**Band gap of Cd2HgF6 (Immm) as a function of biaxial strain in the (100) plane**

The question addressed here is which biaxial strain in the (100) plane gives Cd2HgF6 (Immm) a band gap of 1.734 eV, with a tolerance of 0.010 eV. The answer is obtained from LDA calculations in Quantum ESPRESSO 7.5. The set of admissible settings is restricted to -2, -1, 0, +1 and +2 %.

The first run, at +2 %, gives 1.649 eV. At the extreme setting used first, the computed value is too low. The remaining settings lie on a single side, and 0 % is taken next. It gives 1.735 eV. This is sufficiently close to 1.734 eV, and the search concludes at this point. By interpolation between the runs, exactly 1.734 eV corresponds to a setting of approximately +0.02 %.